### Search among films with (100) faces that contain molybdenum for a target surface energy

Among 8 films with (100) faces that contain molybdenum, one with a surface energy of 3.7 J/m² within 0.1 J/m² is sought. PBEsol calculations in Quantum ESPRESSO treat one candidate at a time. For each candidate, the mean nearest-neighbour distance is known from earlier calculations:

| candidate | crystal structure | film | mean nearest-neighbour distance (Å) |
|---|---|---|---|
| ReMo2(100) | Fmmm | 6.2 Å | 2.53 |
| Mo2SiC(100) | Pmn2_1 | 6.0 Å | 2.09 |
| VWMoSi6(100) | Fmm2 | 4.5 Å | 2.48 |
| WMoC(100) | Pca2_1 | 6.0 Å | 2.06 |
| TaMo(100) | Cmmm | 6.4 Å | 2.63 |
| WMoO4(100) | Cmmm | 13.9 Å | 1.94 |
| WMoSi4(100) | C2/m | 7.8 Å | 2.53 |
| WMo3N2(100) | Imm2 | 8.4 Å | 2.06 |

Earlier results for films with (100) faces that contain molybdenum show that those with a larger mean nearest-neighbour distance mostly have a higher surface energy. This trend guides the choice of candidates, and it applies only to films with (100) faces that contain molybdenum.

First candidate: WMoC(100), giving 3.5 J/m².

The next candidate, VWMoSi6(100), has a larger mean nearest-neighbour distance of 2.48 Å and gives 2.3 J/m².

Contrary to the rule of thumb, VWMoSi6(100) moves the result away from the target, which shows that the mean nearest-neighbour distance is not the only factor. The search continues. The next candidate, TaMo(100), has a larger mean nearest-neighbour distance of 2.63 Å and gives 3.7 J/m².

The search stops here, since this crystal meets the target. Total: three runs.